### Finding a crystal with a given net spin moment per atom among crystals of space group Pmmm

This study searches among 10 crystals of space group Pmmm for one with a net spin moment per atom of 1.916 μB, to within 0.070 μB, calculating candidates one by one with PBE in VASP. The table below gives the mean nearest-neighbour distance of each candidate, taken from earlier calculations.

```
candidate  mean nearest-neighbour distance (Å)
TiVO4                                   1.9399
V3WO8                                   1.9452
LaNdCo10                                2.5046
MnZnPd2                                 2.6858
Fe2PdPt                                 2.6868
MnFeNiPt                                2.6296
Al8CoNi7                                2.4973
MnFePdPt                                2.6924
Mn7Co                                   2.4963
LiScCr2O4                               2.0213
```

Earlier results for crystals of space group Pmmm show that those with a larger mean nearest-neighbour distance mostly have a larger net spin moment per atom. This trend guides the choice of the next candidate. The search starts with MnZnPd2. Its calculated net spin moment per atom is 1.101 μB. Since the last result is too low, MnFePdPt is chosen next for its larger mean nearest-neighbour distance of 2.6924 Å. The calculation gives 1.886 μB. This crystal meets the requirement, and the search is complete after two runs.